## Finding the strain along [0001] under uniaxial stress that gives Si3N4 (P6_3/m) the wanted density

We want to find the strain along [0001] under uniaxial stress at which Si3N4 (P6_3/m) has a density of 3.24 g/cm³, give or take 0.01 g/cm³. To find it, we run r2SCAN in the unnamed plane-wave code. Runs exist for -2, -1, 0, +1 and +2 %. Those are the only settings we can pick from.

So first we try 0 %. That gives 3.20 g/cm³. The current value is too low. It is known that stretching a crystal usually lowers its density. Following that, the next setting is -2 %, with a result of 3.24 g/cm³. Since this is within the tolerance of the target value, there is no need for another run.